This section determines, by PET-OMat-S calculations in UPET 0.3.1, the share of P replaced by As that brings the shear modulus of TaNbP2 (Cm) to 107 GPa within 1 GPa. The set of permitted settings is restricted to 0, 16.7, 50, 83.3 and 100 %.

A first calculation at 50 % returns 100 GPa. Result below target, direction unknown. Second run at 16.7 %: 108 GPa. The deviation from 107 GPa is within the tolerance. The search is complete after two runs.